Controlling the Fermi velocity of WN (WC type) through the biaxial strain in the (0001) plane

The question addressed here was at which biaxial strain in the (0001) plane the Fermi velocity of WN (WC type) would equal 7.37 ×10⁵ m/s to within 0.03 ×10⁵ m/s. It was answered with PBEsol calculations in VASP. The grid of settings comprised -3, -1.5, 0, +1.5 and +3 % only.

A first calculation was made at -3 % and gave 7.52 ×10⁵ m/s.

Since the result from the extreme setting used first was too high, all remaining candidates lay on one side of it. The run with -1.5 % followed and yielded 7.37 ×10⁵ m/s. This lay close enough to the target of 7.37 ×10⁵ m/s, and the search stopped after two runs.